Problem: at which pressure does the volume per atom of Cr3MoO8 (Cmmm) reach 10.107 Å³, within 0.010 Å³? Calculations with PBE in VASP 6.6.1 answer this. The setting must be one of 0, 1.5, 3 and 6 GPa, as no other runs are possible.

The first run, at 0 GPa, gives 10.249 Å³. The value so far is too high. Since pressure lowers the volume per atom, the next setting is 3 GPa, which gives 10.109 Å³. That result is close enough to the target of 10.107 Å³, and the search stops after two runs.